Task: find the share of Pt replaced by Au at which the density of Pt (fcc) reaches 19.1 g/cm³, within 0.1 g/cm³. We answer this with EAM calculations in LAMMPS. The available settings are 0, 25, 50, 75 and 100 %. No other values can be used.

The first run is at 100 %. It gives 18.3 g/cm³. Our first run took an end setting. The value came out too low. So we can only move in one direction. We try 75 % and get 18.9 g/cm³.

That was the right direction, but we are not there yet. Next we run at 50 %. It gives 19.1 g/cm³. We are close enough to 19.1 g/cm³ now, so we stop. In total we made three runs.